**Al2GaAs2P (P3m1): adjusting the biaxial strain in the (0001) plane to match a given volume per atom**

Here is a search problem. For Al2GaAs2P (P3m1), at which biaxial strain in the (0001) plane does the volume per atom come to 22.39 Å³ within 0.05 Å³? The runs use GFN1-xTB in tblite. Only the settings -1, 0, +1 and +2 % are open to us, so we work with these.

At -1 %, the first calculation gives 21.78 Å³.
The current value is too low, and stretching a crystal usually gives it more volume. Both together point to 0 % as the next setting. Running it gives 22.08 Å³.
A straight line through the last two runs reaches the target at about +1.0 %. The nearest available setting is +1 %, and it gives 22.40 Å³.
This meets the target of 22.39 Å³ within the tolerance, which took three runs in all.